Determination of the strain along [001] under uniaxial stress at which HfC (rock salt) attains a prescribed c-axis product of resistivity and mean free path

The aim is to identify the strain along [001] under uniaxial stress for which the c-axis product of resistivity and mean free path of HfC (rock salt) equals 28.666 ×10⁻¹⁶ Ω m² to within 0.070 ×10⁻¹⁶ Ω m². This is addressed by calculations with the unnamed plane-wave code at the PBEsol level. The settings accessible to the calculations are restricted to -3, -1.5, +1.5 and +3 %.

The initial run is performed at −3 % and gives 28.872 ×10⁻¹⁶ Ω m².

With the first run placed at the extreme setting and its value too high, all remaining candidates lay on one side. Of these, −1.5 % was calculated next and yielded 28.696 ×10⁻¹⁶ Ω m².

The target value, 28.666 ×10⁻¹⁶ Ω m², is thus reached within the tolerance, and the search was stopped.